At which volume per atom does BaRe (CsCl type) reach a pressure of 2.1 GPa, within 0.3 GPa? We answer this with PBE calculations in the unnamed plane-wave code. Runs can only be done at 24.39, 24.776, 25.293, 25.809, 26.841 and 27.616 Å³.

Starting at 27.616 Å³, the calculation yields -2.8 GPa. It is known that a smaller volume means a higher pressure. As the current value is too low, the search moves to 26.841 Å³ and obtains -1.7 GPa. The linear estimate from the last two runs is about 24.16 Å³. At 24.39 Å³, the nearest setting available, the result is 2.8 GPa. Next, a linear estimate: about 24.77 Å³. The nearest available setting is 24.776 Å³, and it gives 2.0 GPa. Since this falls within the tolerance, no further run is needed.

All runs, in the sequence in which they were carried out, are collected here.

| volume per atom (Å³) | pressure (GPa) |
|---|---|
| 27.616 | -2.8 |
| 26.841 | -1.7 |
| 24.39 | 2.8 |
| 24.776 | 2.0 |